Using rVV10 in the unnamed code, candidates among 15 crystals that contain chlorine are calculated one by one until one has an elastic constant C33 within 1.0 GPa of 26.7 GPa. Given data: the mean nearest-neighbour distance of every candidate, taken from earlier calculations.

| candidate | mean nearest-neighbour distance (Å) |
|---|---|
| Au5HCl4 (I4/mmm) | 2.2329 |
| Na2ReCl6 (R-3) | 2.4738 |
| CdGe2Cl6 (P-3m1) | 2.7058 |
| CoCl2 (R-3m) | 2.4547 |
| TiCoCl6 (R3) | 2.3815 |
| MnCl2 (R-3m) | 2.5476 |
| Li2ReCl6 (R-3) | 2.4079 |
| TiGaCl6 (R3) | 2.4184 |
| NiCl2 (R-3m) | 2.4202 |
| ZnCl2 (R-3m) | 2.4974 |
| PbCl2 (P3m1) | 2.9441 |
| MnCl2 (CdI2 type) | 2.5556 |
| CuH12C4N20Cl2 (P4nc) | 1.2413 |
| NiIClO8 (R3) | 1.6791 |
| Cu2SnCl6 (R-3) | 2.2790 |

Among crystals that contain chlorine, a larger mean nearest-neighbour distance has mostly gone with a lower elastic constant C33 in earlier results, so the search uses this as a guide. Candidate one, TiCoCl6, has an elastic constant C33 of 32.0 GPa. Too high. Next is MnCl2 (R-3m), chosen for its larger mean nearest-neighbour distance of 2.5476 Å, and it gives 29.8 GPa. Drawing a straight line through the last two results gives a mean nearest-neighbour distance of about 2.7817 Å for the target. Next, then, is CdGe2Cl6 (2.7058 Å), with 26.5 GPa. That matches the target of 26.7 GPa, and the search stops after three runs.